**Selecting from crystals that contain tungsten by mean nearest-neighbour distance**

One candidate at a time, the mean nearest-neighbour distance is calculated with PBEsol in the unnamed plane-wave code until one of 13 crystals that contain tungsten gives 2.1907 Å within 0.0300 Å. Candidates with their known mean atomic mass:

```
candidate,structure,mean atomic mass (u)
Hf2WMoO10,Cm,56.9
TaW2Mo2C5,P3m1,80.1
AlW7,Cmmm,164.2
WMoC,I4_1md,97.3
PtWGe2,Heusler,131.0
MnCo2WP2,Pmn2_1,69.8
HfW2,cubic Laves,182.1
CoW2,fluorite,142.2
W3P2C,R32,104.2
WPN,P3m1,76.3
W2CO,P3m1,98.9
WMo2Se9,P-3m1,90.5
TaW2Si3Ge3,Cm,94.5
```

For crystals that contain tungsten, mean atomic mass and mean nearest-neighbour distance have mostly risen together in earlier results: a higher mean atomic mass, a larger mean nearest-neighbour distance. Candidates are picked accordingly. For AlW7, calculated first, the result is 2.7109 Å. Since the value is above the target, W3P2C follows, with its lower mean atomic mass of 104.2 u. It gives 2.3378 Å. Straight-line estimate: mean atomic mass 80.5 u. Next: TaW2Mo2C5, at 80.1 u. Result 2.1844 Å. This crystal meets the target within tolerance, found after three runs. End of search.